Our task is to find the biaxial strain in the (11-20) plane that brings the mean nearest-neighbour distance of Zn3Cd2Te2S3 (R3m) to 2.458 Å, within 0.001 Å. Each trial is a calculation with Stillinger-Weber, run in LAMMPS. The choice is restricted. Runs are possible at -1, -0.5, 0, +0.5 and +1 %, and not at values in between.

A first calculation at +0.5 % gives 2.468 Å. Here the result is too high. Since stretching a crystal usually moves its atoms apart, we can tell where to look rather than guess. The next run uses −0.5 %, and it yields 2.457 Å. That is close enough to 2.458 Å, and we can stop here.